Using CP2K with LDA, runs at several settings were made to find the biaxial strain in the (100) plane at which the volume per atom of In2SbAs (P-4m2) is 30.608 Å³, within 0.040 Å³. Only the settings -2.25, -1.5, -0.75 and 0 % were available for the runs.

A first run was made at -1.5 % and gave 30.061 Å³. Physics gives a clear hint here: stretching a crystal usually gives it more volume. With the value too low, the next setting to try was -0.75 %, and it produced 30.344 Å³. Drawing a straight line through the last two results, the target would be reached at about -0.05 %. The closest setting available is 0 %, and it gives 30.624 Å³. This is close enough to the target of 30.608 Å³, so the search ended after three runs.